This section looks for a band gap of 1.86 eV, within 0.06 eV, among 9 crystals of two elements. We compute the band gap of each candidate separately, with vdW-DF-C09 in SIESTA. A separate relaxation with r2SCAN+rVV10 gave the crystal structures used here.

For all candidates, the mean atomic mass is known in advance. It is given below.

| candidate | structure | mean atomic mass (u) |
|---|---|---|
| MoO3 | Pnma | 36.0 |
| SiTe | Cmc2_1 | 77.8 |
| PbTe | Cmcm | 167.4 |
| SnTe | Cmc2_1 | 123.2 |
| MoO3 | P2_1/m | 36.0 |
| PbSe | Cmcm | 143.1 |
| CrCl3 | R-3 | 39.6 |
| GeTe | Cmcm | 100.1 |
| PbS | Cmcm | 119.6 |

For crystals of two elements, a higher mean atomic mass mostly goes with a smaller band gap. The search uses this trend to pick candidates.

1. PbSe is calculated first. It gives 0.85 eV.
2. The value falls short of the target. A lower mean atomic mass is called for. SiTe has 77.8 u and gives 0.39 eV.
3. For SiTe, the value moved away from the target, contrary to the rule of thumb. The mean atomic mass alone does not decide the result. We continue. Since the result is too low, MoO3 (Pnma) comes next. Its mean atomic mass of 36.0 u is lower. The calculation gives 1.85 eV.

This is the crystal that was sought.